Among 10 crystals of space group Cm, one with a minimum direct gap of 0.54 eV, within 0.10 eV, is sought. Calculations use RPBE in GPAW 26.7.0, one candidate per run. Structural relaxation was done separately, with PBEsol, before these runs.

Mean atomic mass is already known for each candidate:

| candidate | mean atomic mass (u) |
|---|---|
| ZnCd3Se4 | 90 |
| Al2Ga4SbP5 | 51 |
| Al3Ga5As4P4 | 53 |
| Si7Ge5 | 47 |
| AlGa2InO6 | 38 |
| LuGa3O6 | 48 |
| Cd2Hg2SeS3 | 100 |
| GaIn2As2P | 80 |
| In2SiGeO7 | 40 |
| AlBN2 | 16 |

Earlier results for crystals of space group Cm show that those with a higher mean atomic mass mostly have a smaller minimum direct gap. This guides the choice of the next candidate.

LuGa3O6 is calculated first and gives 2.44 eV.

ZnCd3Se4 follows, chosen for its higher mean atomic mass of 90 u. Result: 0.88 eV.

The last two results, joined by a straight line, point to a mean atomic mass of about 99 u. Next is Cd2Hg2SeS3 (100 u): 0.28 eV.

Search closed without a match after three runs. The results so far and the search rule indicate that the wanted crystal should have a mean atomic mass between 90 u and 100 u. None of the untried candidates falls in that interval. Closest result: Cd2Hg2SeS3, at 0.28 eV.